## Crystals that contain copper with a given transverse speed of sound

Which of 12 crystals that contain copper has a transverse speed of sound of 2.03 km/s, within 0.04 km/s? The transverse speed of sound is calculated for one candidate at a time with MEAM in LAMMPS. Earlier calculations provide the mean nearest-neighbour distance for every candidate, as shown below.

| candidate | mean nearest-neighbour distance (Å) |
|---|---|
| Cu5Pt (C2/m) | 2.564 |
| CoCu3 (Cmmm) | 2.534 |
| Cu5Pt (Cmmm) | 2.567 |
| CoCu (NiAs type) | 2.516 |
| CoCu (WC type) | 2.515 |
| Cu3Pt2 (R-3m) | 2.597 |
| Cu6Pt (C2/m) | 2.550 |
| Co7Cu (C2/m) | 2.493 |
| CuPd3 (Cu3Au type) | 2.692 |
| Co2Cu (P-3m1) | 2.495 |
| Co3Cu (Cu3Au type) | 2.525 |
| CoCu3 (Cmcm) | 2.534 |

Candidates are selected according to a trend among crystals that contain copper: earlier results show that a larger mean nearest-neighbour distance mostly goes with a lower transverse speed of sound.

1. For CoCu3 (Cmcm), the first candidate, the transverse speed of sound comes out as 2.58 km/s.
2. The value is too high. Cu3Pt2 is calculated next, because its mean nearest-neighbour distance of 2.597 Å is larger. The result is 1.97 km/s.
3. Too low, so the search turns to a smaller mean nearest-neighbour distance, choosing Cu5Pt (Cmmm) (2.567 Å), which gives 2.04 km/s.

This meets the target of 2.03 km/s within the tolerance, so the crystal is the one looked for.